Selection among crystals of space group Amm2 by band gap

Among 10 crystals of space group Amm2, a crystal is sought whose band gap is 1.574 eV ± 0.200 eV. Candidates are calculated one by one with HSEsol in VASP 6.6.1. Structures: relaxed with PBEsol prior to these calculations.

Known mean atomic mass of the candidates:

```
candidate      mean atomic mass (u)
Zr2HfTiSe8                       87
Zr2HfTiO8                        45
KLaZr2O6                         46
TiSnPb2S6                        77
RbK2Ta3B2O12                     46
KLaHf2O6                         63
KLaTi2O6                         37
BaSrZr2O6                        50
CdCu4HgSn2Te8                   114
Mg2CrSO8                         22
```

Earlier results for crystals of space group Amm2 show that those with a higher mean atomic mass mostly have a smaller band gap. This guides the choice of the next candidate.

BaSrZr2O6 is calculated first. Its band gap is 4.749 eV. Since the value lies above the target, Zr2HfTiSe8 is chosen for its higher mean atomic mass of 87 u. It yields 0.985 eV. A linear estimate gives about 81 u for the mean atomic mass required. Among the candidates not yet calculated, TiSnPb2S6 is closest at 77 u. Its result is 1.848 eV. For the target of 1.574 eV, the results so far and the search rule place the mean atomic mass of the wanted crystal between 77 u and 87 u. None of the untried candidates falls within these bounds. The nearest value found was 1.848 eV, for TiSnPb2S6.